## Density of ScGeSbSe4 (R3m) as a function of biaxial strain in the (0001) plane

The biaxial strain in the (0001) plane at which the density of ScGeSbSe4 (R3m) comes to 5.29 g/cm³, within 0.01 g/cm³, is sought. Calculations were performed with rev-vdW-DF2 in Quantum ESPRESSO 7.5. No settings other than -0.8, 0, +0.8 and +1.6 % were considered in the calculations.

The value obtained in the first run, at +1.6 %, is 5.21 g/cm³.

The next run used 0 %, which gave 5.29 g/cm³. This setting was chosen on the side indicated by physics, since stretching a crystal usually lowers its density and the preceding value was too low. This value lies within the tolerance, so the search was concluded after two runs.